## Locating the wanted entropy at 298 K among crystals of the CsCl type

The search covers 10 crystals of the CsCl type and looks for an entropy at 298 K of 29.23 J/(K·mol of atoms) within 0.80 J/(K·mol of atoms). Each candidate is calculated in turn with PBEsol in VASP. Candidates and their known mean atomic mass:

| candidate | mean atomic mass (u) |
|---|---|
| YIr | 140.56 |
| BeRh | 55.96 |
| LiMg | 15.62 |
| LiTl | 105.66 |
| MgRh | 63.61 |
| GaRh | 86.32 |
| NbMo | 94.43 |
| YTl | 146.64 |
| YAg | 98.39 |
| ScRu | 73.01 |

Among crystals of the CsCl type, earlier results show that a higher mean atomic mass mostly goes with a higher entropy at 298 K. This guides the choice of candidates.

1. YTl comes first and gives 49.38 J/(K·mol of atoms).
2. Since the value is too high, the next candidate is BeRh, whose mean atomic mass is lower (55.96 u). Result: 22.01 J/(K·mol of atoms).
3. A straight line through the last two results puts the target at a mean atomic mass of about 79.88 u. Of the remaining candidates, GaRh comes nearest (86.32 u) and gives 33.25 J/(K·mol of atoms).
4. Linear estimate: mean atomic mass of about 75.46 u. Nearest remaining candidate: ScRu (73.01 u), giving 31.59 J/(K·mol of atoms).
5. The linear estimate from the last two results is a mean atomic mass of about 54.09 u. The closest candidate left is MgRh, at 63.61 u, which gives 29.86 J/(K·mol of atoms).

The crystal therefore meets the target 29.23 J/(K·mol of atoms), which completes the search.